At which pressure does the lattice parameter c of Ge2As2Te5 (P-3m1) come to 15.91 Å, within 0.04 Å? I answered this with calculations using rev-vdW-DF2 in VASP 6.6.1. Only 0, 1.5, 3 and 6 GPa can be used as settings.

I started at 0 GPa, which gives 16.68 Å.

At this point the result was too high. It is known that pressure usually shortens the lattice parameters, so the next run used 1.5 GPa and gave 16.41 Å.

Drawing a straight line through the two most recent results puts the target at roughly 4.3 GPa. The nearest setting I can use is 3 GPa. It gives 16.23 Å.

A linear estimate from the last two points gives about 5.7 GPa, so I chose the nearest available setting, 6 GPa. This yields 15.94 Å.

This is within the tolerance of the target, so I stopped the search here.